Target: a minimum direct gap of 0.99 eV, within 0.02 eV, for Si2Ge (P3m1). Setting varied: strain along [0001] under uniaxial stress. Method: PBE in VASP. No setting other than -3, -2, -1 and 0 % can be run.

Starting at -2 %, the value is 0.84 eV.

One run cannot show the direction for a value below the target. A run at 0 % is added and gives 1.09 eV.

A straight line through the two latest results meets the target near -0.8 %, so the next run uses -1 % and gives 0.99 eV.

This matches the target within the tolerance. The search ends here, after three runs.

The table gives every run from this text, in order of execution.

```
strain (%)  minimum direct gap (eV)
-2                             0.84
0                              1.09
-1                             0.99
```